The density of CuAg2Sn (P2_1/m) as a function of biaxial strain in the (001) plane: work so far

The question for CuAg2Sn (P2_1/m) is at which biaxial strain in the (001) plane its density reaches 9.202 g/cm³, within 0.008 g/cm³. We answer it with PBE calculations in VASP 6.6.1. The calculations can be done at -2.4, -1.2, 0, +1.2 and +2.4 % and at no other settings.

At 0 %, the starting point, the result is 9.233 g/cm³. Our current value was too high. Physics helps here: stretching a crystal usually lowers its density. That fixes the side of the next setting, +2.4 %, and the run there gave 9.137 g/cm³. From a linear estimate through the last two points, the target lies near +0.8 %. We ran the closest available setting, +1.2 %, and obtained 9.205 g/cm³. The value is within the tolerance, and we stopped the search at this point, after three runs in total.